This search asks at which pressure VHI (P6_3/mmc) reaches a volume per atom of 21.62 Å³, within 0.10 Å³. VASP 6.6.1 with PBE supplies the values. The available runs use 0, 2, 4 and 6 GPa, and nothing lies in between.

At 0 GPa, the first calculation yields 23.66 Å³.
The current result is too high. Since pressure lowers the volume per atom, the next run moves to 2 GPa, which gives 22.48 Å³.
From a straight line through the last two points, the target lies at about 3.5 GPa. The nearest setting, 4 GPa, gives 21.56 Å³.
The result falls within the tolerance, which completes the search.